I wanted to find, among 11 crystals of four elements, one with a band gap of 2.0 eV give or take 0.1 eV. Each candidate was calculated in turn with LDA in CP2K.

For each candidate, the formation energy is known from earlier calculations and is shown below.

| candidate | structure | formation energy (eV/atom) |
|---|---|---|
| Na2MgC2O6 | R-3 | −2.09 |
| Cd4Te2SeS | Pm | −0.45 |
| ScAlBi2O6 | R3 | −2.43 |
| AlGa3SbN3 | P3m1 | −0.51 |
| Mg2TiGeO6 | R3 | −2.80 |
| La2TiZnO6 | R-3 | −3.28 |
| MgCdI2Br2 | Pmm2 | −1.22 |
| AlIn2B3N6 | P3m1 | −0.21 |
| AlGa4In3P8 | Pm | −0.34 |
| Sn2NClF4 | Pmmm | −1.25 |
| ZnCd2HgS4 | Pm | −0.62 |

I chose the next candidate using a trend from earlier results: for crystals of four elements, a higher formation energy mostly means a smaller band gap. For Mg2TiGeO6, my first candidate, the band gap is 3.3 eV. With the value too high, the next candidate is ScAlBi2O6, with a higher formation energy (−2.43 eV/atom). It yields 2.8 eV. Fitting a straight line to the last two results, the target should be at a formation energy of roughly −1.84 eV/atom. The closest remaining candidate is Na2MgC2O6 (−2.09 eV/atom), which gives 4.4 eV. That result for Na2MgC2O6 goes against the trend, so the formation energy alone doesn't decide it. I continued from this point. Since the value is too high, the next choice is AlGa3SbN3, whose formation energy is higher at −0.51 eV/atom. The result is 0.0 eV. A linear estimate from the last two results gives a formation energy of roughly −1.23 eV/atom, so I went with MgCdI2Br2 (−1.22 eV/atom), the closest left, and got 2.0 eV. So this crystal is the answer, after five runs.